The density of Rb2PbO3 (Cmc2_1) as a function of biaxial strain in the (001) plane

At what biaxial strain in the (001) plane would the density of Rb2PbO3 (Cmc2_1) reach 5.65 g/cm³, within 0.02 g/cm³? Calculations with PBE in Quantum ESPRESSO were used to find out. Only a fixed set of settings was available for the simulations: -3, -2, -1 and 0 %.

The first run, at 0 %, gave 5.53 g/cm³. The value so far was too low. Since stretching a crystal usually lowers its density, the next run used −1 %, which gave 5.62 g/cm³. Since the last step had not gone far enough, a run at −3 % followed. It gave 5.81 g/cm³. The target lay between the results at −3 % and −1 %, so the next run was at −2 %, between them. It gave 5.71 g/cm³. The search ended without a match. Between −2 % and −1 %, adjacent in the list of settings, the result passed through 5.65 g/cm³, but neither run was close enough. The nearer result belonged to −1 %, at 5.62 g/cm³. Drawing a straight line between the two suggested the target would be reached at roughly −1.3 %.

For reference, the runs appear below in the sequence in which they were performed.

| strain (%) | density (g/cm³) |
|---|---|
| 0 | 5.53 |
| −1 | 5.62 |
| −3 | 5.81 |
| −2 | 5.71 |